### Matching the c-axis Drude plasma energy of NiS (NiAs type) to a target value through the pressure

The aim is a c-axis Drude plasma energy of 5.805 eV for NiS (NiAs type), within 0.007 eV. The pressure required is searched for with PBEsol in the unnamed plane-wave code. No settings other than 0, 5, 10 and 15 GPa were considered in the runs.

The search is started at 5 GPa, which gives 5.764 eV.

The value falls short of the target, but the direction of change cannot be told from a single run. A further run at 10 GPa gives 5.801 eV.

This is within the tolerance, and the search is ended.